Finding the pressure that gives Pb3Te2Se (P-3m1) a specified volume per atom

This problem asks for the pressure that brings the volume per atom of Pb3Te2Se (P-3m1) to 33.1 Å³, within 0.1 Å³. Each run is a PBE calculation in CP2K. Runs are possible at 0, 1, 2 and 3 GPa, and at no intermediate or other setting.

The first run, at 0 GPa, gives 33.9 Å³. The result so far is too high, and since pressure lowers the volume per atom, the setting 1 GPa is the appropriate next step. It gives 33.1 Å³. The result agrees with the target of 33.1 Å³ within the tolerance, so the search is complete after two runs.